To identify the thickness of a film with (010) faces giving a band gap of 2.12 eV (tolerance 0.01 eV) for AlGa2N3 (Imm2), we performed PBEsol calculations in Quantum ESPRESSO at several settings. Runs are available at 4.7, 9.5, 14.2 and 18.9 Å and at no other settings.

At 9.5 Å, the calculated value is 2.08 eV. Since the first value is below the target and its dependence on the setting is not yet known, a second run at 18.9 Å was made. The result is 2.15 eV. As the target falls between the results for 9.5 Å and 18.9 Å, the next run was placed at 14.2 Å. The value obtained is 2.12 eV. As this falls within the tolerance, the search stops, having taken three runs in total.